**Search over thickness of a film with (0001) faces for a target band gap in Ga2O3 (R-3c)**

At which thickness of a film with (0001) faces does the band gap of Ga2O3 (R-3c) come to 2.87 eV, to within 0.02 eV? Calculations with PBEsol in VASP 6.6.1 are used to answer this. Calculations are available only at the following settings: 6.7, 9, 11.2 and 13.4 Å.

Starting at 11.2 Å, the value obtained is 2.80 eV. This is below the target. Since a single run does not show which direction to take, a second run is made at 13.4 Å. It gives 2.78 eV. The last step moved the value away from the target, so the next run is made on the other side, at 9 Å. It gives 2.87 eV. The deviation from the target is within the tolerance, and the search stops here.